## Finding the strain along [1-100] under uniaxial stress at which AlGa5In2P8 (P3m1) reaches a target volume per atom

The question: at which strain along [1-100] under uniaxial stress does the volume per atom of AlGa5In2P8 (P3m1) reach 21.74 Å³, within 0.02 Å³? We answer it with PBEsol calculations in VASP. The available settings are 0, +1, +2 and +3 %. No other values can be run.

The search begins at +2 %, where the value is 21.63 Å³. We try +3 % next, because the value is too low and stretching a crystal usually gives it more volume. The run gives 21.75 Å³. The tolerance is met, and no further run is needed.